The question is at which strain along [001] under uniaxial stress the density of Ta7WSi2C6 (Cm) reaches 13.078 g/cm³, within 0.008 g/cm³. I answered it with MACE-MPA-0 calculations in MACE. Runs are only possible at -1.6, -0.8, 0, +0.8 and +1.6 %, so I'll stick to those.

My first run was at 0 %, which gives 13.011 g/cm³.
The result so far is too low, and stretching a crystal usually lowers its density. That points to -0.8 %, and the run there gave 13.051 g/cm³.
A straight line through the last two runs reaches the target at about -1.34 %. The nearest setting I can use is -1.6 %, which gives 13.084 g/cm³.
That meets the target within the tolerance, after three runs.